The search covers 11 crystals that contain titanium, with the goal of a mean nearest-neighbour distance of 2.5494 Å to within 0.0300 Å. Candidates are calculated one by one with MS2 as implemented in VASP 6.6.1.

The table lists each candidate together with its mean atomic mass, which is already known.

| candidate | structure | mean atomic mass (u) |
|---|---|---|
| TiAl2CoNi2 | Amm2 | 46 |
| TiCu | P4/nmm | 56 |
| HfTiSi2O8 | I-4m2 | 34 |
| Mg4HfTiO8 | P222_1 | 32 |
| TiB2 | P6/mmm | 23 |
| TiWO4 | I-4m2 | 49 |
| ZrTiSi4 | F222 | 42 |
| TiMo3N4 | P-6m2 | 49 |
| Ti3NbH8 | Pm-3m | 20 |
| TiGe3O8 | Immm | 33 |
| TiTaW2 | P4/mmm | 149 |

In earlier results for crystals that contain titanium, those with a higher mean atomic mass mostly had a larger mean nearest-neighbour distance. The search relies on this trend when choosing candidates.

The calculation for TiMo3N4, the first candidate, gives 2.1406 Å.

The result lies below the target, so the search turns to TiCu, whose mean atomic mass of 56 u is higher. Its calculated value is 2.5653 Å.

This is close enough to the target of 2.5494 Å, and the search among the crystals ends here.